The aim is to find the biaxial strain in the (0001) plane at which Al2Ga2Sb3As (R3m) has a volume per atom of 27.499 Å³, to within 0.030 Å³. Calculations were performed with PBEsol using VASP 6.6.1. Calculations are available only at the following settings: -1.5, -1, -0.5 and 0 %.

A first calculation at -1.5 % gives 26.894 Å³. As stretching a crystal usually gives it more volume, and the value obtained so far was too low, the search continued with -1 %. The result was 27.094 Å³.

A linear estimate from the last two results places the target near +0.01 %. The closest setting, 0 %, gives 27.493 Å³. This is within the tolerance, and the search ends here.